This search looked for an elastic constant C11 of 478.55 GPa, within 20.00 GPa, among 14 crystals that contain molybdenum. The elastic constant C11 was computed candidate by candidate with PBEsol in VASP 6.6.1.

Earlier calculations had already given the volume per atom for every candidate. These values are shown in the table.

```
candidate             volume per atom (Å³)
TaW2Mo (P4/mmm)                      16.02
AgMo3 (Pm-3n)                        15.50
AlIrMo2 (P4/mmm)                     14.74
K3Mo2ClO7 (P6_3/mmc)                 18.16
MoGe2 (I4/mmm)                       14.86
Nb5WMo4 (P4/mmm)                     16.33
Ba2NiMoO6 (Fm-3m)                    12.84
TiRu6Mo (P4/mmm)                     13.81
RuWMo2 (Heusler)                     15.05
MoGe (WC type)                       15.55
WMoB (P3m1)                          12.70
TiMoGe (P3m1)                        16.14
IrMo7 (Pm-3)                         15.32
MoSnSe4 (I-4)                        29.78
```

Earlier results for crystals that contain molybdenum showed that those with a larger volume per atom mostly had a lower elastic constant C11. This trend guided the choice of candidates.

The first calculation, for Nb5WMo4, returned 406.87 GPa. Too low. A smaller volume per atom was sought, and AlIrMo2, at 14.74 Å³, gave 475.00 GPa. It matched 478.55 GPa within the tolerance, which identified it as the crystal looked for. The search took two runs.